Goal: find the pressure that brings the lattice parameter a of Zr4As4C (I4/mmm) to 4.6599 Å, give or take 0.0010 Å. Method: PET-MAD-S 1.6+D3(BJ), code: UPET 0.3.1. Only 0, 0.5, 1 and 2 GPa are available as settings for a run.

At 2 GPa the result is 4.6381 Å.

Our last value was too low, and since pressure usually shortens the lattice parameters, we know where to look next. The run at 1 GPa gives 4.6520 Å.

The linear estimate from the two latest results is about 0.43 GPa. At 0.5 GPa, the nearest available setting, the result is 4.6592 Å.

The result lies within the tolerance, and we stop the search at this point.